We are looking for a crystal among 10 films with (110) faces with an electron affinity of 2.750 eV, give or take 0.100 eV. Each candidate is calculated in turn with LDA in CP2K. These calculations start from structures that had already been relaxed with PBE. For each candidate, the band gap is already known from earlier calculations:

```
candidate,crystal structure,film,band gap (eV)
ScN(110),rock salt,9.6 Å,0.375
Y2Si2O7(110),C2/m,10.8 Å,4.053
CsRbGeF6(110),F-43m,12.7 Å,5.605
ZnO(110),zinc blende,6.5 Å,1.338
GaAs(110),zinc blende,18.3 Å,0.492
SiC(110),zinc blende,"10.8 Å, H-capped",1.819
CsTlICl(110),P4mm,14.1 Å,2.882
TiSnS4(110),Imma,7.6 Å,0.507
MgZnTe2(110),Pmc2_1,3.9 Å,2.422
SiGeO4(110),C222_1,15.2 Å,4.021
```

In earlier results for films with (110) faces, the crystals with a smaller electron affinity were mostly the ones with a larger band gap, so we use the band gap to guide the search.

The first candidate is ZnO(110), and its electron affinity comes out as 5.093 eV.

To bring the value down, we choose a crystal with a larger band gap, namely CsRbGeF6(110) (5.605 eV). The result is 2.755 eV.

This is close enough to the target of 2.750 eV, so the search ends with this crystal after two runs.